The question in this section is which of 9 crystals that contain tungsten has a shear modulus of 45.84 GPa, to within 5.00 GPa. The shear modulus was calculated one candidate at a time with PET-OMat-S in UPET. The formation energy of each candidate is already known from earlier calculations and is listed in the table below.

```
candidate    structure  formation energy (eV/atom)
MnW          CsCl type                       0.095
W5Mo3N8           C2/m                      -0.353
In2FeCu4W         R-3m                       0.362
HfNbWC3           P3m1                      -0.479
NbVW2Si4Ge4       Pmmm                      -0.198
Ta2WMo3C3N3       P31m                      -0.346
Co3IrW2           R-3m                       0.018
NbWC              P3m1                      -0.296
CrW7              C2/m                       0.042
```

The choice of candidates was guided by earlier results for crystals that contain tungsten, in which a higher formation energy is mostly accompanied by a lower shear modulus.

For the first candidate, NbVW2Si4Ge4, the shear modulus is 126.94 GPa. The value is above the target, so the next candidate has a higher formation energy. This is MnW (0.095 eV/atom), which gives 44.85 GPa. This is close enough to 45.84 GPa to meet the tolerance, so this crystal is the one that was wanted.